## Which strain along [1-100] under uniaxial stress gives WSeS (P-3m1) the wanted uniaxial stress

At which strain along [1-100] under uniaxial stress does the uniaxial stress of WSeS (P-3m1) reach −5.145 GPa, within 0.500 GPa? We answer this with GFN1-xTB calculations in tblite 0.8.0. We can run calculations only at -2.4, -1.2, +1.2 and +2.4 %.

Starting at +1.2 %, the calculation gives 2.140 GPa. The current result is too high, and more stretching needs more tensile stress. The next run therefore uses −1.2 % and yields −2.357 GPa. A straight line through the last two runs reaches the target at about −2.7 %. The nearest available setting is −2.4 %, which gives −4.934 GPa. That is within the tolerance, which ends the search after three runs.